## Finding a crystal with a chosen band gap among crystals of space group P1 that contain nitrogen

There are 12 crystals of space group P1 that contain nitrogen to choose from. The target is a band gap of 0.93 eV, with a tolerance of 0.08 eV. The candidates are calculated one after another with PBEsol in VASP 6.6.1.

Earlier calculations give the mean nearest-neighbour distance for every candidate. We collect them in the following table.

```
candidate,mean nearest-neighbour distance (Å)
Al2Ga4PN5,1.948
ZrHf2Si3N8,1.805
Al5Ga3N8,1.900
Zn5CdW2N8,1.942
ZnCd5W2N8,1.998
YSc2AlN4,2.120
Zr2HfSi3N8,1.807
YScAl2N4,2.066
SiGe2PbN4O2,1.771
AlGaIn2N4,1.963
Y2Al3GaN6,1.952
YAlGaN3,1.962
```

We use a trend to guide the search. For crystals of space group P1 that contain nitrogen, earlier results link a larger mean nearest-neighbour distance to a smaller band gap in most cases.

The first crystal to be calculated is Zr2HfSi3N8. It gives 2.51 eV.

This result is too high. So the next candidate should have a larger mean nearest-neighbour distance. I chose ZnCd5W2N8, with a mean nearest-neighbour distance of 1.998 Å. It gives 1.29 eV.

From the last two results, a straight line points to a mean nearest-neighbour distance near 2.054 Å. Among those left, YScAl2N4 has the closest value, 2.066 Å. The calculation gives 0.93 eV.

The target of 0.93 eV is met within the tolerance. The search over crystals took three runs.